# Search among crystals of four elements for a crystal with the wanted formation energy

Among 16 crystals of four elements, we look for one whose formation energy equals −2.42 eV/atom, within 0.10 eV/atom, calculating one candidate after another with MACE-MPA-0 in MACE. Earlier calculations give the mean nearest-neighbour distance of each candidate, as listed below.

\begin{tabular}{lr}
\hline
candidate & mean nearest-neighbour distance (Å) \\
\hline
Ga2In3Sb4P (R3m) & 2.6668 \\
CsHfCu3Se4 (P-43m) & 2.6066 \\
Sc2TiPbO6 (Pmn2\_1) & 2.0458 \\
BaFe2SbP (I4mm) & 2.4903 \\
Zr2TiPb3O9 (Cmmm) & 2.1354 \\
MgCd2PbO4 (Amm2) & 2.1532 \\
BaTiPb2O6 (P4mm) & 2.1508 \\
Zr2SiSnO8 (P-1) & 1.9271 \\
Al4Ni2RhIr (Pmm2) & 2.5147 \\
In2Au6PdBi (P3m1) & 2.8025 \\
Al3Sb3AsP5 (Pmm2) & 2.4535 \\
Ga2BSbAs2 (I-4m2) & 2.3554 \\
InCu9SnSb (P4mm) & 2.7278 \\
TiTaCN (R3m) & 2.1568 \\
HfTiSn2O8 (P3m1) & 1.8842 \\
TaNbWC3 (Imm2) & 2.1992 \\
\hline
\end{tabular}

For crystals of four elements, earlier results indicate that the mean nearest-neighbour distance and the formation energy mostly rise together. The search therefore picks candidates by their mean nearest-neighbour distance.

1. We start with CsHfCu3Se4, which gives −0.57 eV/atom.
2. The result lies above the target. We move to a smaller mean nearest-neighbour distance and take Zr2TiPb3O9 (2.1354 Å), which yields −2.52 eV/atom.

That identifies the crystal in question, which ends the search after two runs.